### Controlling the volume per atom of Hg6TeSeS4 (P3m1) through the strain along [11-20] under uniaxial stress

To locate the strain along [11-20] under uniaxial stress giving a volume per atom of 29.093 Å³ (within 0.010 Å³) for Hg6TeSeS4 (P3m1), a series of PET-OMat-S calculations was run in UPET 0.3.1. The grid of settings comprised -3, -2, -1 and 0 % only.

The first run, at 0 %, gave 29.187 Å³. The run so far had given a value that was too high. The next setting, -2 %, was taken on the side indicated because stretching a crystal usually gives it more volume. It yielded 28.994 Å³. According to a linear estimate based on the last two runs, the target lay at about -1.0 %. The next run was therefore made at -1 %, giving 29.090 Å³. With 29.090 Å³ at -1 %, the target was reached after three runs.